**Looking through crystals of space group P3m1 for a crystal with a given volume per atom**

This search asks which of 11 crystals of space group P3m1 reaches a volume per atom of 14.438 Å³, within 0.700 Å³. The volume per atom is computed for a single candidate at each step, with PET-OMat-S in UPET. For every candidate, the mean atomic mass is already known and listed here.

| candidate | mean atomic mass (u) |
|---|---|
| TiWCN | 64.43 |
| HfSi5SnC5 | 41.47 |
| TiTa | 114.41 |
| TiSi2SnC2 | 41.13 |
| ScAgS2 | 54.24 |
| La2Zn3Ni3PdGe3 | 81.20 |
| Al3CoPt4 | 115.02 |
| Zn2Cd2SeS3 | 66.34 |
| Mg2ZnTe2S | 66.88 |
| Cd4TeSeS2 | 90.04 |
| Hg2Pb2SeS3 | 123.84 |

Earlier results for crystals of space group P3m1 show that those with a higher mean atomic mass mostly have a larger volume per atom. We use this to guide the choice.

The first candidate is ScAgS2, with a volume per atom of 21.144 Å³. We need to come down, so we try a lower mean atomic mass: TiSi2SnC2 at 41.13 u, which gives 14.433 Å³. With this result within the tolerance, we have found our crystal after two runs in total.